Which biaxial strain in the (001) plane brings MgZnAl4O8 (Cm) to the wanted volume per atom?

We look for the biaxial strain in the (001) plane at which the volume per atom of MgZnAl4O8 (Cm) reaches 9.98 Å³, within 0.01 Å³, and answer this with SevenNet-l3i5 calculations in SevenNet 0.13.0. At present the workflow accepts just the settings -1.5, -0.75, 0, +0.75 and +1.5 %.

Our first run uses 0 % and returns 10.05 Å³.

The last run leaves the value too high. It is known that stretching a crystal usually gives it more volume. Accordingly, the next run takes -0.75 %, giving 9.98 Å³. This lies within the tolerance, and the search closes after two runs.